This section describes a search among 9 crystals that contain tin for a minimum direct gap of 2.680 eV (tolerance 0.100 eV). Candidates were calculated sequentially with SCAN in VASP 6.6.1. Earlier calculations provide the mean nearest-neighbour distance for every candidate. These values are collected in the following table.

| candidate | mean nearest-neighbour distance (Å) |
|---|---|
| Cs2SnBr6 (Fm-3m) | 2.90 |
| Sn2SO5 (C2/m) | 1.76 |
| Si4Ge5Sn (I-4m2) | 2.43 |
| Si2GeSn (P-4m2) | 2.48 |
| SnSiO4 (Cc) | 1.67 |
| Ba3SnO4 (Amm2) | 2.43 |
| SnSO (P2_13) | 2.29 |
| Si4SnC5 (P3m1) | 1.90 |
| SnPbBi2O6 (Pmm2) | 2.14 |

Earlier results for crystals that contain tin show that those with a larger mean nearest-neighbour distance mostly have a smaller minimum direct gap, and this trend was used to guide the choice of candidates.

The calculation for SnSO, the first candidate, gives 0.699 eV. The value lies below the target. The next candidate, SnSiO4, has a smaller mean nearest-neighbour distance of 1.67 Å and yields 3.817 eV. A straight line through the last two results puts the target at a mean nearest-neighbour distance of about 1.90 Å. Of the remaining candidates, Si4SnC5 comes closest (1.90 Å), and it gives 2.692 eV. This crystal is therefore the one sought, and the search ends here.